Among 15 crystals of two elements, which has a maximum zone-centre phonon frequency without LO shift of 102.51 cm⁻¹? We accept a deviation of 20.00 cm⁻¹. The maximum zone-centre phonon frequency without LO shift comes from r2SCAN+rVV10 calculations in VASP 6.6.1, one candidate at a time.

We already know the mean nearest-neighbour distances from earlier calculations. They are:

| candidate | structure | mean nearest-neighbour distance (Å) |
|---|---|---|
| GeTe | R3m | 2.820 |
| GaN | P-6m2 | 1.850 |
| CoSi2 | fluorite | 2.298 |
| NbS2 | R-3m | 2.475 |
| ScP | rock salt | 2.654 |
| PtO2 | CdI2 type | 2.035 |
| P2Se3 | R-3m | 2.554 |
| TaSe2 | CdI2 type | 2.596 |
| KI | rock salt | 3.507 |
| GaAs | zinc blende | 2.446 |
| TiN | rock salt | 2.116 |
| InS | P-6m2 | 2.522 |
| Sc2Se3 | R-3m | 2.652 |
| Sb2Se3 | Pnma | 2.651 |
| CuBr2 | CdI2 type | 2.562 |

Among crystals of two elements, those with a larger mean nearest-neighbour distance mostly have a lower maximum zone-centre phonon frequency without LO shift, according to earlier results. The search follows this.

1. First comes GeTe, with a result of 149.75 cm⁻¹.
2. Since the value is too high, the next candidate has a larger mean nearest-neighbour distance. That is KI, with 3.507 Å. Its result is 110.21 cm⁻¹.

This is the crystal we looked for.